For La (hcp), the strain along [11-20] under uniaxial stress required to bring the volume per atom to 36.44 Å³, within 0.05 Å³, was established by a series of r2SCAN+D3(BJ) calculations with VASP. The search is limited to the values -2.4, -1.2, 0, +1.2 and +2.4 %, at which calculations can be performed.

The first calculation, performed at 0 %, yielded 36.59 Å³.

The value obtained so far was too high. Since stretching a crystal usually gives it more volume, the search moved to -1.2 %, which gave 36.36 Å³.

The target of 36.44 Å³ falls between the results obtained with -1.2 % and 0 %, which are neighbouring settings, yet neither result lies within the tolerance. The nearer value, 36.36 Å³, corresponds to -1.2 %. An estimate of approximately -0.8 % is obtained by linear interpolation.